Task: search 10 crystals that contain zinc for a band gap of 0.675 eV within 0.030 eV, running PBEsol in GPAW 26.7.0 for one candidate at a time. Start from mean nearest-neighbour distance, known for each candidate from earlier calculations.

| candidate | mean nearest-neighbour distance (Å) |
|---|---|
| Sc2ZnSiO6 (P-6m2) | 1.869 |
| HfZn3 (Cu3Au type) | 2.811 |
| ZrZn2Cu4GeS8 (Amm2) | 2.287 |
| ZnPbSe2 (P3m1) | 2.557 |
| MgZnTe2 (R-3m) | 2.870 |
| ZnSnO2 (Pm) | 2.003 |
| CaZnF4 (I4_1/a) | 1.996 |
| Na3Li3ZnGa2 (Cm) | 2.733 |
| ZnHg3Te4 (P-43m) | 2.708 |
| ZnSnN2 (P-6m2) | 2.093 |

For crystals that contain zinc, earlier results show that those with a larger mean nearest-neighbour distance mostly have a smaller band gap, so the choice follows mean nearest-neighbour distance. Candidate 1 is ZnPbSe2, which gives 0.476 eV. The result is below the target, so we move to a smaller mean nearest-neighbour distance and take ZrZn2Cu4GeS8, at 2.287 Å. Result: 0.516 eV. Too low, so the next pick has a smaller mean nearest-neighbour distance: ZnSnO2, 2.003 Å, giving 0.695 eV. The search ends here: this crystal is the one sought, after three runs.